This memo sets out a search among 11 crystals of space group P2_13 for a density of 7.081 g/cm³ within 0.100 g/cm³, calculating one candidate at a time with SevenNet-0 in SevenNet.

Known values of mean atomic mass for the candidates are as follows.

\begin{tabular}{lr}
\hline
candidate & mean atomic mass (u) \\
\hline
NiGe & 66 \\
MoSi & 62 \\
MnSi & 42 \\
CoGe & 66 \\
RuSi & 65 \\
IrSi & 110 \\
MoGe & 84 \\
CoSi & 44 \\
CrSi & 40 \\
NiSi & 43 \\
ZrSeO & 62 \\
\hline
\end{tabular}

In crystals of space group P2_13, earlier calculations show the density tending to be higher when the mean atomic mass is higher. Candidates are chosen with this in mind.

The first candidate is CrSi, with a density of 5.482 g/cm³. Next comes MoSi, chosen for its higher mean atomic mass of 62 u because the last result was too low, and it yields 7.039 g/cm³. This crystal meets the requirement, and no further candidates need checking.